Using SevenNet 0.13.0 with SevenNet-0, the volume per atom was computed candidate by candidate to find which of 10 crystals of three elements comes to 28.9 Å³ within 0.6 Å³.

For each candidate, the known mean atomic mass is given in the following table.

```
candidate                  mean atomic mass (u)
AlTlF4 (P4/mmm)                            51.2
GaInSe3 (R3c)                              84.3
Cd3TeS2 (P3m1)                             88.2
Al5In3O12 (P1)                             33.6
ScNbO4 (P-4m2)                             33.6
NiPdGe2 (P2_1/m)                           77.6
CsNbS3 (cubic perovskite)                  64.4
Li2PbO2 (C2/c)                             50.6
MgMnS2 (Cm)                                35.8
NaNbO2 (P-3m1)                             37.0
```

For crystals of three elements, earlier results indicate that the volume per atom is mostly larger where the mean atomic mass is higher. This relation was used to choose candidates.

First in line is NaNbO2, yielding 12.6 Å³.

Since the value is below the target, the next choice is Cd3TeS2, whose mean atomic mass is higher at 88.2 u. The result is 29.3 Å³.

Hence this crystal is the one being looked for, and no further candidates need to be examined.